The question is at what share of Se replaced by Te the lattice parameter b of In2SeS (R3m) equals 3.946 Å, give or take 0.008 Å. Each run is a PBE+D3(BJ) calculation in GPAW. Keep in mind that runs are restricted to 0, 33.3, 66.7 and 100 %.

The search begins at 33.3 %, with a result of 3.995 Å.

That is too high. One run alone does not tell which way to go, so the next is at 66.7 %. It gives 4.046 Å.

Drawing a straight line through the last two results gives roughly 1 %. The nearest setting we can use is 0 %, and it gives 3.949 Å.

That matches 3.946 Å within the tolerance, so no more runs are needed.